We searched 12 crystals of the Cu3Au type that contain rhodium for one with a lattice parameter a of 3.8056 Å (within 0.0080 Å). Candidates were calculated one after another with PBE in GPAW 26.7.0.

We used the known mean atomic mass of the candidates, listed here.

```
candidate  mean atomic mass (u)
Cu3Rh                        73
Rh3Ge                        95
HfRh3                       122
Al3Rh                        46
CrRh3                        90
CuRh3                        93
CoRh3                        92
Pd3Rh                       106
Co3Rh                        70
TaRh3                       122
AgRh3                       104
NbRh3                       100
```

For crystals of the Cu3Au type that contain rhodium, earlier results indicated that the lattice parameter a is mostly larger where the mean atomic mass is higher. The choice was guided by this.

1. First calculated was NbRh3, with a lattice parameter a of 3.8962 Å.
2. Since the result was too high, we chose Cu3Rh, with a lower mean atomic mass (73 u). Its result was 3.7039 Å.
3. A straight line through the last two results put the target at a mean atomic mass of about 87 u. The nearest remaining candidate was CrRh3 (90 u), which gave 3.7975 Å.
4. Joining the last two results by a straight line gave a mean atomic mass of about 91 u. We took CoRh3, the nearest remaining candidate at 92 u, and got 3.7872 Å.
5. This went the wrong way for CoRh3, contrary to the rule of thumb. Clearly the mean atomic mass did not account for everything, and the search continued. Since the result was too low, we chose Rh3Ge, with a higher mean atomic mass (95 u). Its result was 3.8532 Å.
6. Too high. The next candidate, CuRh3, had a lower mean atomic mass of 93 u and came out at 3.8059 Å.

This was the crystal we were looking for, so the search ended after six runs.